# Finding the biaxial strain in the (100) plane that gives ZnCdO2 (P-4m2) a chosen volume per atom

In this example we want to find the biaxial strain in the (100) plane at which the volume per atom of ZnCdO2 (P-4m2) comes to 14.539 Å³, within 0.010 Å³. We answer this with calculations using PBE in GPAW. Only -1, -0.5, 0, +0.5 and +1 % are available as settings for the runs, and any answer must be chosen from among them.

Our first calculation, at 0 %, yields 14.402 Å³.

With a value that is too low, we can use what physics tells us to pick the next setting. In this case stretching a crystal usually gives it more volume, which points toward +0.5 %, and that setting gives 14.471 Å³.

The last two runs define a straight line that crosses the target at around +0.99 %. At +1 %, the closest setting to that, the result is 14.541 Å³.

The run at +1 % gives 14.541 Å³, which meets the target, and the search ends here after three runs.